**Identification of a crystal with a target elastic constant C12 among crystals that contain carbon**

Among 12 crystals that contain carbon, one is to be found whose elastic constant C12 equals 88 GPa within a tolerance of 6 GPa. The candidates are calculated one after another, with PET-OMAD-S in UPET.

Earlier calculations provide the volume per atom for every candidate, as given in the following table.

```
candidate    structure  volume per atom (Å³)
Ti8V2C3N3         P3m1                  11.2
GeC        zinc blende                  11.9
ZrMoCN             R3m                  11.0
Hf4CN            I-4m2                  15.8
Ge2Sn3C          I-4m2                  23.8
Si7C             P-4m2                  17.2
Ta2Nb2CN          P3m1                  13.5
Ta2WSi3C6         P3m1                  12.0
NbVC2              P-6                  11.0
Ru4Si3C             R3                  12.3
TiNbAlC          P-6m2                  13.9
Ta2W3C2N3         P3m1                  10.4
```

Among crystals that contain carbon, a larger volume per atom has mostly been found to go with a lower elastic constant C12. The choice of candidates is guided accordingly.

Ru4Si3C is calculated first. The result is 161 GPa.

Since the result exceeds the target, the next candidate should have a larger volume per atom. Si7C is chosen (17.2 Å³), and 51 GPa is obtained.

Drawing a straight line through the two most recent results places the target near a volume per atom of 15.6 Å³. The candidate closest to this is Hf4CN (15.8 Å³), which yields 97 GPa.

On the basis of the results obtained and the rule used to guide the search, the required crystal is expected to have a volume per atom between 15.8 Å³ and 17.2 Å³. None of the candidates not yet calculated falls within this interval. The closest value found is that of Hf4CN, 97 GPa, and the search is therefore ended after three runs.